### Finding a target volume per atom among crystals of space group Pm-3m

The task was to find a crystal with a volume per atom of 31.394 Å³, within 1.000 Å³, among 11 crystals of space group Pm-3m. Calculations used PET-OMAD-S in UPET, one crystal after another. For each candidate, the mean atomic mass was known in advance. The table gives it.

```
candidate  mean atomic mass (u)
Ca3BiN                     68.6
ZrV3C4                     36.5
Cs3KBr4                    94.7
Sr3PbTe4                  122.6
AlIn3N4                    53.4
Sc3InC                     52.3
Rb4Br3Cl                   77.1
TiAl3N4                    23.1
CdNi3C                     60.1
Ta3NbC4                    85.5
Na4Br3F                    43.8
```

The choice followed earlier results for crystals of space group Pm-3m. In these, the volume per atom was mostly larger where the mean atomic mass was higher.

TiAl3N4 was calculated first. The volume per atom was 8.607 Å³. Below the target. A crystal with a higher mean atomic mass was needed. We took Rb4Br3Cl (77.1 u), which gave 38.917 Å³. The linear estimate gave a mean atomic mass of about 63.7 u. CdNi3C, at 60.1 u, was the nearest candidate left. Its result was 11.031 Å³. We drew a straight line through the last two results. It reached the target at a mean atomic mass of about 72.5 u. The closest remaining candidate was Ca3BiN (68.6 u). It gave 22.727 Å³. The target window for mean atomic mass was set at 68.6 u to 77.1 u. It followed from the earlier results and the rule that guided the search. No candidate left untried had a mean atomic mass inside it. The nearest value was Rb4Br3Cl's, 38.917 Å³. The search ended there.